## Finding a crystal with a set estimated Vickers hardness among crystals that contain gallium

To find the crystal among 8 crystals that contain gallium whose estimated Vickers hardness is 16 GPa, within 1 GPa, the candidates were calculated one by one with GPAW at the WC level.

The following table summarises the volume per atom of each candidate as known from earlier calculations.

```
candidate,structure,volume per atom (Å³)
Ga4As3P,Amm2,22.4
GaAs,wurtzite,23.0
AlGaB2As4,P-42m,18.0
Ga5As4P,I-4,22.5
GaB3P4,P-43m,13.7
GaAlSb2,P-4m2,28.8
GaBP2,P-4m2,15.7
GaP,wurtzite,20.6
```

Among crystals that contain gallium, previous results suggest that when the volume per atom is larger, the estimated Vickers hardness is mostly lower, so this relation was used to select candidates.

I started with Ga5As4P, and its estimated Vickers hardness comes out as 7 GPa. The result is too low, which points to a smaller volume per atom. The next candidate is therefore GaB3P4, with a volume per atom of 13.7 Å³, and it gives 16 GPa. This meets the target of 16 GPa within the tolerance, so the search ends with this crystal after two runs.